This section looks for a density of states near the Fermi level of 0.49 states/eV per atom, to within 0.03 states/eV per atom, among 12 crystals that contain cobalt. The density of states near the Fermi level of each candidate is computed separately with PW91 in SIESTA 5.4.2. The structures used here had been relaxed with PBE in a previous step.

Each candidate's mean atomic mass is known beforehand and is given here.

| candidate | structure | mean atomic mass (u) |
|---|---|---|
| GaFe2Co | Heusler | 60 |
| MnFeCo2 | P4/mmm | 57 |
| Zr4CoAu | I422 | 103 |
| Mn6CoIrN2 | Fm-3m | 61 |
| Ti3Co3Si2Ge | P-62m | 50 |
| MnCoNi2 | Pmmm | 58 |
| Mn2CoPd | P4/mmm | 69 |
| La2AlCo2As | P4mm | 83 |
| CoPdRu2 | P4/mmm | 92 |
| Al4Co | R-3m | 33 |
| Fe4Co3 | R-3m | 57 |
| FeCoPd2 | Pmmm | 82 |

The choice is guided by earlier results for crystals that contain cobalt, in which a higher mean atomic mass mostly coincides with a higher density of states near the Fermi level.

A first calculation for Mn6CoIrN2 gives 1.19 states/eV per atom. This is too high, so a crystal with a lower mean atomic mass is next: Ti3Co3Si2Ge, with a mean atomic mass of 50 u. It gives 0.78 states/eV per atom. The value is too high, so we turn to Al4Co, whose mean atomic mass is lower at 33 u. Its result is 0.51 states/eV per atom. This crystal satisfies the tolerance and is the one looked for, and the search concludes after three runs.